At which number of layers does the band gap of HfSeS (P-3m1) reach 0.58 eV, within 0.01 eV? Calculations with PBE+D3(BJ) in GPAW 26.7.0 can answer this. Runs were possible at a fixed set of settings only. These were 1, 2, 3 and 4 layers.

The search begins at 1 layer, with a result of 0.73 eV. The first run sat at one end of the range of settings, and its value was too high. That leaves only settings on one side. The next run uses 2 layers. It gives 0.64 eV. This is closer, but not there yet. We push on to 3 layers and get 0.60 eV. The value moved toward the target but stopped short. The next run, at 4 layers, gives 0.58 eV. That is within the tolerance, and the search ends.